The aim here is to find the pressure at which InAg3 (Cu3Au type) has a bulk modulus of 124.98 GPa, within 2.00 GPa. The calculations use PET-OMAD-S in UPET 0.3.1. The available runs cover 0, 2.5, 5 and 7.5 GPa, and nothing in between or beyond.

We start at 0 GPa, which gives 93.88 GPa.

At the end of the range, the first run gave a value that is too low. That leaves settings on one side only. Next is 5 GPa, which gives 125.09 GPa.

That result is within the tolerance, which ends the search.